Goal for ScTaO4 (Pc): find the pressure that gives a volume per atom of 10.049 Å³, to within 0.030 Å³. Runs are done in GPAW at the PBEsol level. We can set up runs at 0, 3, 6 and 12 GPa and at no other setting.

Beginning with 3 GPa, the value comes out at 10.540 Å³.
So far the value is too high. Known from physics: pressure lowers the volume per atom. Next run uses 12 GPa and gives 10.035 Å³.
That is within the tolerance of the target, so the search stops here.
Interpolation between the runs puts exactly 10.049 Å³ at about 11.75 GPa.